For HgTe (zinc blende), the thickness of a film with (110) faces is varied until the band gap equals 0.595 eV within 0.050 eV. Each run is a PBEsol calculation in Quantum ESPRESSO 7.5. The set of permitted settings is 4.6, 6.9, 9.2 and 11.5 Å. Runs outside this set are not possible.

Run 1 at 11.5 Å: 0.356 eV. First run at an extreme setting: value too low. Remaining settings are all on one side. Next run: 9.2 Å, result 0.586 eV. The target of 0.595 eV is met within tolerance, and the search stops here.